The aim is to find the shear strain between [100] and [010] at which the Fermi velocity of GaAlSb2 (Cm) reaches 9.63 ×10⁵ m/s, within 0.01 ×10⁵ m/s. Calculations with rSCAN in VASP answer this. Before these calculations, all structures had been relaxed with r2SCAN. The set of possible settings was limited to 0, +1.12, +2.25 and +3.38 %.

The first run, at 0 %, gives 9.72 ×10⁵ m/s. Since the first setting lies at one end of the range, a result that is too high leaves only one side open. The search moves to +1.12 %. This run gives 9.69 ×10⁵ m/s. The last two runs suggest, on a straight line, a setting of about +3.4 %. The closest available choice is +3.38 %, which gives 9.59 ×10⁵ m/s. By a linear estimate, the target lies at roughly +2.5 %. The run is made at +2.25 %, the nearest available setting. It returns 9.66 ×10⁵ m/s. The settings +2.25 % and +3.38 % are neighbours, and their results bracket the target of 9.63 ×10⁵ m/s. Both results miss the tolerance. The closest result, 9.66 ×10⁵ m/s, comes from +2.25 %. Interpolating linearly between the two gives an estimate of about +2.7 %.